The aim was a band gap of 2.228 eV for Al2SeS (single layer), within 0.009 eV, by adjusting the biaxial strain in its plane. All runs were r2SCAN calculations in GPAW. We can run at 0, +1, +2 and +3 %, but not at anything in between or beyond those.

The first run, at 0 %, gave 2.342 eV.

The first run used a setting at one end of the range, and its result was too high. That leaves only the settings on one side, so I tried +1 % next, which gave 2.287 eV.

Going by a straight line through the two most recent runs, the target should lie near +2.1 %. I used the nearest available setting, +2 %, which gave 2.225 eV.

That falls within the tolerance, so no further runs were needed.